The Young's modulus of crystals that contain phosphorus compared with a target value

A crystal with a Young's modulus of 99 GPa, to within 7 GPa, is to be found among 10 crystals that contain phosphorus. Each candidate is calculated in turn with PET-OMAD-S in UPET. Listed below, for each candidate, is the formation energy as obtained in earlier calculations.

```json
[
  {"candidate": "Nb4AsP3 (C2)", "formation energy (eV/atom)": -1.00},
  {"candidate": "Al3AsP2 (Imm2)", "formation energy (eV/atom)": -0.52},
  {"candidate": "B5P3N2 (R3m)", "formation energy (eV/atom)": -0.34},
  {"candidate": "Al2In2SbAsP2 (Pm)", "formation energy (eV/atom)": -0.24},
  {"candidate": "InP (WC type)", "formation energy (eV/atom)": 0.14},
  {"candidate": "AlIn4P5 (I-4)", "formation energy (eV/atom)": -0.27},
  {"candidate": "CuAg2PS4 (I-4)", "formation energy (eV/atom)": -0.24},
  {"candidate": "Ga3InP4 (I-42m)", "formation energy (eV/atom)": -0.34},
  {"candidate": "GaIn3As2P2 (P-4m2)", "formation energy (eV/atom)": -0.22},
  {"candidate": "AlGa3P4 (P3m1)", "formation energy (eV/atom)": -0.44}
]
```

For crystals that contain phosphorus, earlier results indicate that the Young's modulus mostly falls as the formation energy rises. Candidates were therefore chosen on this basis.

The first candidate is Nb4AsP3, and its Young's modulus comes out as 228 GPa. A crystal with a higher formation energy is required, as the last value is too high. Al3AsP2, whose formation energy is −0.52 eV/atom, yields 102 GPa. The target of 99 GPa is matched within the tolerance by this crystal, and the search was closed after two runs.